Among 12 crystals of space group Cmmm, a crystal with a volume per atom of 14.982 Å³, within 0.500 Å³, was sought. Candidates were calculated one after another with PBEsol in VASP. Each candidate's mean atomic mass was available in advance and is shown in the table below.

\begin{tabular}{lr}
\hline
candidate & mean atomic mass (u) \\
\hline
SiCO4 & 17.3 \\
VAl & 39.0 \\
Co2NiCu & 60.0 \\
CoIr2RuSi8 & 64.1 \\
AgRh & 105.4 \\
Hf2TiNbN4 & 69.2 \\
MoPbS4 & 71.9 \\
Mn2InB2 & 49.3 \\
Al4CoCuPt2 & 77.6 \\
Ca3MgO4 & 26.1 \\
Rb6BrCl5 & 64.2 \\
FeNiF4 & 31.8 \\
\hline
\end{tabular}

Earlier results for crystals of space group Cmmm showed that those with a higher mean atomic mass mostly had a larger volume per atom, and this guided the choice of candidates. Starting with SiCO4, the volume per atom was found to be 7.427 Å³. As the result lay below the target, Mn2InB2 was taken next for its higher mean atomic mass of 49.3 u, and it gave 10.187 Å³. Based on a linear estimate from the last two results, the target corresponded to a mean atomic mass of about 104.9 u. Next came AgRh, the nearest remaining candidate (105.4 u), which gave 15.119 Å³. It was thus the crystal the search had aimed at, and no further candidates were examined.